## Finding the biaxial strain in the (001) plane that gives HfTiVN3 (I4mm) a chosen density of states near the Fermi level

The target is a density of states near the Fermi level of 0.567 states/eV per atom for HfTiVN3 (I4mm), with a tolerance of 0.009 states/eV per atom. We vary the biaxial strain in the (001) plane and calculate each setting with rev-vdW-DF2 in CP2K. We took the structures as relaxed with r2SCAN and did not relax them again. Keep in mind that calculations can be run only at -1.2, 0, +1.2 and +2.4 %, so the answer has to be one of these settings.

The first run, at -1.2 %, gives 0.471 states/eV per atom. Because the first run already sat at the end of the range and came out too low, every remaining setting lies on one side of it. We therefore continued with +1.2 % and obtained 0.548 states/eV per atom.

The result moved toward the target without reaching it. Going further, to +2.4 %, gives 0.592 states/eV per atom. This search finds no suitable setting. The results for +1.2 % and +2.4 % lie on opposite sides of 0.567 states/eV per atom, and neither is within the tolerance. The nearer is +1.2 %, at 0.548 states/eV per atom. If the result changes linearly between them, the target corresponds to about +1.7 %.